Using VASP with PBEsol, we determine the biaxial strain in the (001) plane at which the density of states near the Fermi level of NbCoRuMo (Pmmm) comes to 1.096 states/eV per atom, allowing a tolerance of 0.007 states/eV per atom. The geometries were taken from a preceding relaxation with PBE. Runs are limited to -2.4, -1.2, 0, +1.2 and +2.4 %, and no intermediate settings are available.

Starting at -1.2 %, we obtain 1.054 states/eV per atom. Because this is below the target and one run cannot show the trend, a second run at +1.2 % is needed. It yields 1.143 states/eV per atom. From the last two runs, a linear estimate puts the target at roughly -0.1 %. The run at 0 %, the nearest available setting, gives 1.096 states/eV per atom. The target value is thus reached within the tolerance, and the search ends at this point.